Calculations with PBE in GPAW are used to track down the biaxial strain in the (110) plane at which the mean nearest-neighbour distance of Si3Ge (P-4m2) comes to 2.4007 Å, allowing a margin of 0.0020 Å. Runs are available at 0, +1.2, +2.4 and +3.6 % and at no other settings.

The first run, at +3.6 %, gives 2.4262 Å. It is known that stretching a crystal usually moves its atoms apart. Since the value found so far is too high, the search shifts accordingly to +1.2 %, where the result is 2.4020 Å. The result sits close enough to the target to count as a hit, and the search finishes after two runs.